The question here is which of 16 crystals that contain molybdenum reaches a formation energy of −0.466 eV/atom, within 0.030 eV/atom. Candidates are calculated one after the other with PET-OMat-S, using UPET.

Previous calculations provide the mean nearest-neighbour distance of each candidate. They are summarised in the table below.

```
candidate  structure  mean nearest-neighbour distance (Å)
Ti3Cu7Mo3        R3m                                 2.50
MoSi2         I4/mmm                                 2.60
TaWMoP3         P3m1                                 2.48
Nb2CrMoN2     P2_1/m                                 2.12
CoIrMo6         Pm-3                                 2.51
Cr2Mo4CN       P-3m1                                 2.26
TiMo            C2/m                                 2.60
AlMoN2          P3m1                                 1.92
TaVMoC2          R3m                                 2.12
NiCuIrMo        Pmmm                                 2.62
CrMo3N4        P-6m2                                 2.11
VMoN2         P4/mmm                                 2.11
TiNbAlMo       F-43m                                 2.78
ZrMoCN          P3m1                                 2.20
CoRu2Mo        P-6m2                                 2.60
TiMoSe2        P-3m1                                 2.58
```

Within crystals that contain molybdenum, previous results show a link between the two properties: a larger mean nearest-neighbour distance mostly means a higher formation energy. The next candidate is chosen with this in mind.

1. Ti3Cu7Mo3 is calculated first, with a result of 0.062 eV/atom.
2. To bring the result down, the search picks a crystal with a smaller mean nearest-neighbour distance: CrMo3N4 (2.11 Å). It gives −0.486 eV/atom.

CrMo3N4 gives −0.486 eV/atom, which meets the target of −0.466 eV/atom. In all, two runs were made.